### Matching a wanted volume per atom across crystals with the rock-salt structure

Which of 11 crystals with the rock-salt structure reaches a volume per atom of 25.573 Å³, within 1.000 Å³? To answer this, the volume per atom is computed with MACE-MPA-0+D3(BJ) in MACE for one candidate at a time.

The table below gives the mean atomic mass of each candidate, which is available before the search begins.

| candidate | mean atomic mass (u) |
|---|---|
| BaTe | 132.47 |
| CsI | 129.91 |
| LiBr | 43.42 |
| LiCl | 21.20 |
| MgTe | 75.95 |
| CsCl | 84.18 |
| LiI | 66.92 |
| CaTe | 83.84 |
| MgO | 20.15 |
| MgSe | 51.64 |
| ZnO | 40.69 |

Among crystals with the rock-salt structure, earlier results show that those with a higher mean atomic mass mostly have a larger volume per atom. This guides the choice of the next candidate.

For BaTe, the first crystal calculated, the volume per atom is 42.736 Å³.

This is too high, so the next candidate should have a lower mean atomic mass. The choice is CsCl, whose mean atomic mass is 84.18 u, and it gives 41.959 Å³.

With the last result too high, ZnO is chosen next for its lower mean atomic mass of 40.69 u. Its calculation gives 9.952 Å³.

From the last two points, a linear estimate suggests a mean atomic mass of roughly 61.92 u. The candidate nearest to this is LiI, with 66.92 u, and its result is 25.539 Å³.

Since the result lies within the tolerance around the target of 25.573 Å³, this crystal is the one sought, and the search is complete.